Which of 8 crystals of space group C222_1 has a shear modulus of 39.00 GPa, within 1.00 GPa? You calculate the shear modulus for one candidate at a time with r2SCAN in the unnamed code. We start from known values. The next table gives the volume per atom of each candidate from earlier work.

| candidate | volume per atom (Å³) |
|---|---|
| Ga2CuPSeS | 20.2 |
| AlB2Sb3 | 21.6 |
| AlIn2Sb3 | 33.1 |
| AlGaInAs3 | 24.6 |
| NaLiAl2O4 | 11.5 |
| AlGa2Sb3 | 29.1 |
| SiCO4 | 10.1 |
| SiO2 | 14.9 |

The choice follows a trend from earlier results for crystals of space group C222_1. Where the volume per atom is larger, the shear modulus is mostly lower.

First you compute AlGa2Sb3 and get 33.88 GPa. The result lies below the target. You move to a smaller volume per atom and pick AlGaInAs3 (24.6 Å³), which yields 38.95 GPa. That matches the target of 39.00 GPa, and the search ends after two runs.